### Mo2Te3S (single layer): setting the band gap by way of the biaxial strain in its plane

The question here is at which biaxial strain in its plane the band gap of Mo2Te3S (single layer) reaches 0.457 eV, within 0.030 eV, and we answer it with r2SCAN calculations in the unnamed code. What we have to work with is a fixed set of settings, namely 0, +1.2, +2.4 and +4.8 %.

Our opening run at +2.4 % yields 0.815 eV. We're too high, and we need a second point to see the trend, so we run at +4.8 %. The result is 0.463 eV. That is within the tolerance of the target, so the search stops here.